Search over biaxial strain in the (001) plane for a chosen strain normal to the plane of SnSiO4 (Pc)

We want the biaxial strain in the (001) plane at which SnSiO4 (Pc) has a strain normal to the plane of 0.4 %, to within 0.1 %. To find it we run LDA in VASP 6.6.1 at several settings. The setup allows runs at -2, -1, +1 and +2 % and at nothing in between.

The first run, at +1 %, gives −0.4 %.

Our last value was too low, and since a crystal that is stretched in a plane usually gets thinner across it, we know where to look next. The run at −2 % gives 0.8 %.

The linear estimate from the two latest results is about −1.0 %. At −1 %, the nearest available setting, the result is 0.4 %.

The result lies within the tolerance, and we stop the search at this point.